# The net spin moment per atom of films that contain iron and the search for a set value

The task: find, among 11 films that contain iron, one with a net spin moment per atom of 0.40 μB, to within 0.05 μB. Each candidate is calculated separately with PBEsol in SIESTA. We already know the density of states near the Fermi level of every candidate from earlier calculations. Here they are.

| candidate | crystal structure | film | DOS within 0.2 eV of the Fermi level (states/eV per atom) |
|---|---|---|---|
| FeNiCuO3(001) | – | 13 Å, Cu at the surface | 0.625 |
| FeCoB2(100) | I-4m2 | 7.3 Å | 0.659 |
| FeCoPt(100) | Imm2 | 3.9 Å | 1.274 |
| FeNiCu(11-20) | P3m1 | 6.2 Å | 0.862 |
| FeB(001) | Pnma | 4.0 Å | 0.386 |
| MnFe2Ni3(110) | Pmmm | 4.0 Å | 0.844 |
| RbFe2As2(101) | I4/mmm | 7.2 Å | 0.812 |
| FeNiF4(010) | Cmmm | 10.1 Å | 0.897 |
| Fe2Ni(110) | I4/mmm | 8.6 Å | 0.990 |
| Fe2Co4Pd3(001) | – | 12 Å, Fe at the surface | 1.235 |
| Mn2Fe3Co5(010) | – | 10 Å, Mn at the surface | 0.968 |

Among films that contain iron, earlier results link density of states near the Fermi level and net spin moment per atom: those with a higher density of states near the Fermi level mostly have a larger net spin moment per atom. This helps us pick. We start with FeCoPt(100). The result is 1.77 μB. Since the result is too high, we choose a crystal with a lower density of states near the Fermi level. This is FeCoB2(100), at 0.659 states/eV per atom. Its result is 0.38 μB. The result is within the tolerance of the target. We have found the crystal.